# Uniaxial strain along z required for a target energy above the undeformed crystal of ScAl3 (Cu3Au type)

Target: an energy above the undeformed crystal of 1.5 meV/atom for ScAl3 (Cu3Au type), within 0.4 meV/atom, set by uniaxial strain along z. Runs use PBE in the unnamed code. Runs can be performed at +0.6, +1.2, +1.8, +2.4 and +3 % and at no other setting.

The search begins at +3 %, giving 8.2 meV/atom. The value so far is too high. Since the energy rises as the crystal is deformed further, the next setting is +2.4 %, which gives 5.3 meV/atom. The last step went the right way but not far enough, so the next run is at +1.8 %, further on. It gives 3.0 meV/atom.

Right direction, too short a step. The next run, further on at +0.6 %, gives 0.3 meV/atom. The target lies between the results at +0.6 % and +1.8 %, so the next run is at +1.2 %, between them. It gives 1.4 meV/atom. The result is within the tolerance, so the search stops here, after five runs.